Target: a volume per atom of 13.099 Å³ ± 0.020 Å³ for TaNb2VO10 (Pm). Parameter varied: biaxial strain in the (001) plane. Method: PBEsol, VASP 6.6.1. Calculations can be carried out at the following settings only: -2.25, -1.5, -0.75 and 0 %.

At 0 % the first result is 13.375 Å³. At this stage the result is too high, and stretching a crystal usually gives it more volume. Setting −0.75 % is therefore run next. It gives 13.259 Å³. A straight line through the last two runs reaches the target at about −1.78 %. The nearest available setting is −1.5 %, which gives 13.144 Å³. Not far enough yet. The next setting, −2.25 %, lies further in the same direction and returns 13.032 Å³. The search ends without a match. Settings −2.25 % and −1.5 % are adjacent, and their results bracket the target of 13.099 Å³, yet both fall outside the tolerance. The closest is −1.5 %, giving 13.144 Å³. Linear interpolation between them places the target at about −1.80 %.